Our goal here is a mean nearest-neighbour distance of 2.1377 Å for NaAgHgO2 (I4mm), within 0.0020 Å. We vary the pressure and calculate each setting with PBEsol in VASP. The settings we can actually compute are 0, 2.5, 5 and 7.5 GPa, and that is the full list.

Our first try is at 0 GPa, and it comes out at 2.1505 Å. Right now we are too high. Here the physics helps: pressure usually brings the atoms closer together. That points us to 5 GPa, which gives 2.1258 Å.

The linear estimate from the last two runs puts the target at about 2.6 GPa. So we go to 2.5 GPa, the nearest setting we have, which gives 2.1372 Å. We now hit 2.1377 Å within the tolerance, which finishes the search after three runs.